## Crystals that contain titanium: search by density

This search goes through 11 crystals that contain titanium until one reaches a density of 6.0 g/cm³ within 0.1 g/cm³. Calculations use PBEsol in CP2K, one candidate at a time.

Known values of the mean atomic mass for the candidates:

| candidate | mean atomic mass (u) |
|---|---|
| Ti2PdPtSiGe (Pmm2) | 83.0 |
| NaLaTi2Se6 (Amm2) | 73.1 |
| Ti3NbO8 (P2/m) | 30.4 |
| TiNi2Sb (P6_3/mmc) | 71.8 |
| TiMoC2 (P-6m2) | 42.0 |
| BaTi2SnO6 (P4/mmm) | 44.8 |
| TiAl5Cu (P4/mmm) | 35.2 |
| BaTiSe3 (Amm2) | 84.4 |
| SrCaTi2O6 (I-42m) | 31.9 |
| KLaTi2O6 (Fm-3m) | 37.0 |
| TiMo2N3 (P-6m2) | 47.0 |

The choice of candidate follows a trend seen in earlier results for crystals that contain titanium: a higher mean atomic mass mostly comes with a higher density.

First, Ti2PdPtSiGe is calculated, giving a density of 8.1 g/cm³. Since the value is too high, we choose TiMo2N3, whose mean atomic mass is lower at 47.0 u. The result is 8.0 g/cm³. The result is above the target. We move to a lower mean atomic mass and try Ti3NbO8 (30.4 u), which gives 4.7 g/cm³. The last two results, on a straight line, reach the target at a mean atomic mass of about 36.9 u. We take KLaTi2O6 (37.0 u), the nearest remaining, and get 5.2 g/cm³. A straight line through the last two results puts the target at a mean atomic mass of about 47.6 u. Of the remaining candidates, BaTi2SnO6 comes nearest (44.8 u) and gives 6.0 g/cm³. With this result, the sought crystal is found and the search is complete.